The question addressed here is what share of S replaced by Se gives Na2S (antifluorite) a volume per atom of 22.355 Å³, to within 0.100 Å³. Each step is a calculation with PET-MAD-S 1.6+D3(BJ), carried out in UPET. The available settings are limited to 0, 25, 50, 75 and 100 %.

A first calculation at 25 % returns 22.988 Å³.
The value is above the target. With only one point the direction is unclear, so 75 % is tried next, giving 24.390 Å³.
On a straight-line estimate the target falls at about 2 %, so the next run is at the nearest setting, 0 %. It gives 22.322 Å³.
The value is accepted, being within the tolerance, and the search ends.